## Adjusting the strain along [001] under uniaxial stress to obtain the required minimum direct gap in BP (zinc blende)

This section determines, by PBE0@PBE calculations in GPAW 26.7.0, the strain along [001] under uniaxial stress that brings the minimum direct gap of BP (zinc blende) to 4.811 eV with a tolerance of 0.009 eV. The crystal structures were relaxed beforehand with PBEsol, a different method from the one used for the values here. The available runs are restricted to 0, +0.8, +1.6 and +2.4 %.

Starting at 0 % yields 4.982 eV. The first run was made at one end of the range of settings, and its value came out too high. Only settings on one side of it therefore remain, so +0.8 % was run next, giving 4.923 eV. A straight line through the last two runs reaches the target at about +2.32 %. The nearest available setting is +2.4 %, which gives 4.808 eV. This is within tolerance of the target, so the search ends here.